Among 9 crystals of space group R32, I looked for one with a formation energy of −1.80 eV/atom, give or take 0.10 eV/atom. Each candidate was calculated separately with PBEsol in VASP.

These are the mean nearest-neighbour distance values from earlier calculations, one per candidate:

| candidate | mean nearest-neighbour distance (Å) |
|---|---|
| Fe2Pt | 2.614 |
| YGa2InO6 | 2.001 |
| LaYAl2O6 | 1.983 |
| LaYAl2S6 | 2.449 |
| SrSc2B2O7 | 1.604 |
| ZnAu5 | 2.849 |
| LaYAl2Se6 | 2.588 |
| LaFe2SbO6 | 2.017 |
| Ca3BBr3N2 | 2.204 |

Looking at earlier results for crystals of space group R32, those with a larger mean nearest-neighbour distance tend to have a higher formation energy. I used that to pick candidates. The first calculation is for Fe2Pt. It gives −0.02 eV/atom. That's too high, so next is a crystal with a smaller mean nearest-neighbour distance: YGa2InO6, at 2.001 Å. It gives −2.24 eV/atom. The linear estimate from the last two results is a mean nearest-neighbour distance of about 2.122 Å. Ca3BBr3N2 comes closest among those left, with 2.204 Å, and gives −1.74 eV/atom. This crystal fits −1.80 eV/atom, which means the search is over after three runs.